This section determines the share of Rb replaced by K at which Rb3Bi (Fm-3m) has a lattice parameter a of 8.62 Å, to within 0.02 Å, using PBE+D3 calculations in GPAW. Only a fixed set of settings could be run, namely 0, 33.3, 66.7 and 100 %.

At 0 %, the first calculation yielded 9.04 Å. At the extreme setting used first, the result came out too high. This left settings on one side only, and the following run, at 66.7 %, gave 8.71 Å. According to a linear estimate, the target lies at about 85 %. The run at 100 %, as close to this as the settings allow, gave 8.61 Å. The result meets the target of 8.62 Å within the tolerance, which ended the search after three runs.